Finding the pressure that gives BN (wurtzite) a chosen volume per atom

This search uses PBEsol in VASP to find the pressure at which BN (wurtzite) reaches a volume per atom of 5.66 Å³ within 0.01 Å³. Runs were not possible at arbitrary settings. We could use 0, 4, 8 and 16 GPa and no others.

To start, we try 0 GPa, which gives 5.89 Å³. The result so far is too high. Since pressure lowers the volume per atom, the next setting should lie on the side that corrects this, so we ran 4 GPa, which gave 5.83 Å³. A linear estimate from the last two runs puts the target at roughly 15.3 GPa. The nearest setting available is 16 GPa, and the run there yields 5.66 Å³. This meets the target within the tolerance, and the search stops here. All together, three runs were made.

For reference, all of these runs are collected in the following table, in the order they were carried out.

```
pressure (GPa)	volume per atom (Å³)
0	5.89
4	5.83
16	5.66
```